Density of states near the Fermi level of Sc (hcp) as a function of pressure

For Sc (hcp), we look for the pressure that gives a density of states near the Fermi level of 1.96 states/eV per atom within 0.01 states/eV per atom. The density of states near the Fermi level is calculated with revPBE, using GPAW 26.7.0. Only the following settings can be used in a run: 0, 1.5, 3 and 4.5 GPa.

Run 1 is at 0 GPa and gives 2.07 states/eV per atom. The result of the first run, made at the edge of the range of settings, was above the target. This leaves settings on one side only. Of these, 1.5 GPa is run next, with the result 2.01 states/eV per atom. A linear estimate from the last two runs puts the target near 2.7 GPa. We use the closest available setting, 3 GPa. It gives 1.96 states/eV per atom. The value is close enough to the target of 1.96 states/eV per atom, so no further run is needed.

The table below lists all runs described above, in the order in which they were made.

| pressure (GPa) | DOS within 0.2 eV of the Fermi level (states/eV per atom) |
|---|---|
| 0 | 2.07 |
| 1.5 | 2.01 |
| 3 | 1.96 |